Screening crystals that contain iodine for a specified elastic constant C12

Out of 9 crystals that contain iodine, the search looks for one with an elastic constant C12 of 41.5 GPa ± 3.0 GPa. Each candidate is calculated in turn with PET-OMAD-S in UPET 0.3.1. The formation energy of each candidate is known from earlier calculations and is listed below.

| candidate | formation energy (eV/atom) |
|---|---|
| Cs2PbI5Br (I4mm) | −1.0289 |
| TlPbI3 (cubic perovskite) | −0.5825 |
| InAg2IN2 (I-4m2) | 0.5218 |
| Al2Pt4P3I3 (P3m1) | −0.3486 |
| Cs2YAgI6 (P4/mmm) | −1.3334 |
| ScSnSe2I (I-4m2) | −0.8804 |
| CuI (zinc blende) | −0.2479 |
| Ag2ICl (P3m1) | −0.3355 |
| Ca2PI (R-3m) | −1.4958 |

The search draws on a tendency seen in earlier results for crystals that contain iodine, where those with a higher formation energy mostly also have a higher elastic constant C12.

1. The search starts with TlPbI3, which gives 4.5 GPa.
2. Since the result is below target, CuI is chosen for its higher formation energy of −0.2479 eV/atom. It gives 43.2 GPa.

With this result the target of 41.5 GPa is met within the tolerance, and this crystal is therefore the answer.